# Distance to the site's neighbours of HgCdSe2 (Pmn2_1) as a function of share of Se replaced by Bi

To find the share of Se replaced by Bi that gives HgCdSe2 (Pmn2_1) a distance to the site's neighbours of 2.850 Å (within 0.003 Å), we ran a series of MACE-MPA-0 calculations in MACE. Keep in mind that the calculations are available at 0, 6.25, 12.5 and 25 % and at no other settings.

At 6.25 %, the result is 2.844 Å.
That is too low, and a single run does not tell us which way to move. A second run at 25 % gives 2.927 Å.
Since the results at 6.25 % and 25 % bracket the target, we try 12.5 %, which lies between them. The result is 2.852 Å.
That meets the target within the tolerance, which ends the search after three runs.

The following table gives each run in turn, in the same order as they were made.

| share replaced (%) | mean distance to neighbours (Å) |
|---|---|
| 6.25 | 2.844 |
| 25 | 2.927 |
| 12.5 | 2.852 |